The band gap of crystals of space group P3m1 that contain sulfur and the selection of a candidate

Calculations with PBE in FLEUR MaX-R8.1 are used, one candidate at a time, to find which of 15 crystals of space group P3m1 that contain sulfur has a band gap of 1.503 eV to within 0.080 eV. Prior to the calculations reported here, each structure was relaxed with PBEsol.

For all candidates, the known mean atomic mass is given in the following table.

| candidate | mean atomic mass (u) |
|---|---|
| GaAuSO | 78.69 |
| Zn3SeS2 | 56.54 |
| Zn2CdS3 | 56.56 |
| Hg3Te2S | 148.17 |
| Mg2TeS | 52.07 |
| Zn6BeHgS8 | 53.65 |
| Hg2TeS | 140.21 |
| LiGaS2 | 35.20 |
| Cd3SeS2 | 80.05 |
| MnHgS2 | 79.91 |
| Cd3TeS2 | 88.16 |
| BaSnS3 | 70.44 |
| AlAgS2 | 49.74 |
| Zn3BeS4 | 41.67 |
| Hg3SeS2 | 124.14 |

As earlier results for crystals of space group P3m1 that contain sulfur show, those with a higher mean atomic mass tend to have a smaller band gap, which serves as a guide in choosing candidates.

Starting with Hg3Te2S, the calculation gives 0.000 eV. The result is too low, so the next candidate should have a lower mean atomic mass: Cd3SeS2, at 80.05 u, which gives 0.764 eV. With the value too low, Mg2TeS follows, having a lower mean atomic mass of 52.07 u. It gives 1.559 eV. Since the result is close enough to the target of 1.503 eV, this is the crystal sought, found after three runs.